## The maximum zone-centre phonon frequency without LO shift of crystals with the spinel structure that contain oxygen and the selection of a candidate

To find which of 12 crystals with the spinel structure that contain oxygen reaches a maximum zone-centre phonon frequency without LO shift of 597.24 cm⁻¹ within 10.00 cm⁻¹, the candidates are calculated one by one with SevenNet-l3i5 in SevenNet 0.13.0. The table below lists the mean nearest-neighbour distance of each candidate, taken from earlier calculations.

```
candidate  mean nearest-neighbour distance (Å)
Mn2SiO4                                   1.84
Ti2GeO4                                   2.10
ZnAl2O4                                   1.94
MnGa2O4                                   2.04
Cr2GeO4                                   2.07
Cu2SnO4                                   2.05
Li2WO4                                    1.92
Na2WO4                                    2.00
NiRh2O4                                   2.03
Mn2GeO4                                   1.93
Sc2ZnO4                                   2.07
ZnGa2O4                                   2.01
```

The choice of the next candidate draws on earlier results for crystals with the spinel structure that contain oxygen: there, a larger mean nearest-neighbour distance mostly accompanies a lower maximum zone-centre phonon frequency without LO shift.

The first candidate is Na2WO4, with a maximum zone-centre phonon frequency without LO shift of 873.56 cm⁻¹. The result is too high, so the next candidate should have a larger mean nearest-neighbour distance: Ti2GeO4, at 2.10 Å, which gives 404.03 cm⁻¹. Next comes ZnGa2O4, chosen for its smaller mean nearest-neighbour distance of 2.01 Å because the last result was too low, and it yields 646.46 cm⁻¹. A straight line through the last two results puts the target at a mean nearest-neighbour distance of about 2.03 Å. Of the candidates left, NiRh2O4 comes nearest at 2.03 Å, and it gives 602.91 cm⁻¹. This crystal is therefore the one that was sought.